### Selecting from crystals that contain copper a crystal with a required elastic constant C11

The question in this section is which of 12 crystals that contain copper has an elastic constant C11 of 291.06 GPa, to within 6.00 GPa. The elastic constant C11 was calculated one candidate at a time with EAM in LAMMPS 22 Jul 2025. The mean nearest-neighbour distance of each candidate is already known from earlier calculations and is listed in the table below.

\begin{tabular}{lrr}
\hline
candidate & structure & mean nearest-neighbour distance (Å) \\
\hline
Ti2Al2Cu & R3m & 2.7752 \\
Co3Ni4Cu & P4mm & 2.4932 \\
Ni5Cu3 & R-3m & 2.5108 \\
CuAg3 & I4/mmm & 2.8292 \\
Al3Cu & Cu3Au type & 2.8024 \\
CuPt2W & P4/mmm & 2.6926 \\
NiCu2Ag & P-3m1 & 2.5610 \\
CoNiCu2 & P3m1 & 2.5127 \\
Ta2Al5Cu & P4/mmm & 2.6686 \\
NiCu3 & Cu3Au type & 2.5416 \\
CoNiCu2 & I-4m2 & 2.5219 \\
Ti2CuAg & P3m1 & 2.7728 \\
\hline
\end{tabular}

Previous results indicate that, for crystals that contain copper, those with a larger mean nearest-neighbour distance tend to have a lower elastic constant C11. I used this to select the candidates.

1. For the first candidate, Ti2Al2Cu, the elastic constant C11 is 138.69 GPa.
2. Since the result is too low, I moved to Ni5Cu3, whose mean nearest-neighbour distance is smaller at 2.5108 Å, and this gives 289.95 GPa.

The result is within the tolerance of the target, which means this is the crystal being looked for. The search took two runs.